For ReWSe4 (Cm), I searched for the biaxial strain in the (100) plane that gives a density of 9.55 g/cm³ within 0.01 g/cm³, using calculations with PBE+D3(BJ) in the unnamed plane-wave code. Only -0.8, 0, +0.8 and +1.6 % could be used as settings in my runs.

For a starting point I chose +1.6 %. This gave 9.46 g/cm³. The value so far was too low. Since stretching a crystal usually lowers its density, I moved to 0 %, which gave 9.64 g/cm³. A linear estimate from the last two runs put the target at about +0.80 %. I could not use that value exactly, so I ran +0.8 % instead and obtained 9.55 g/cm³. The result is within the tolerance, which ended the search after three runs.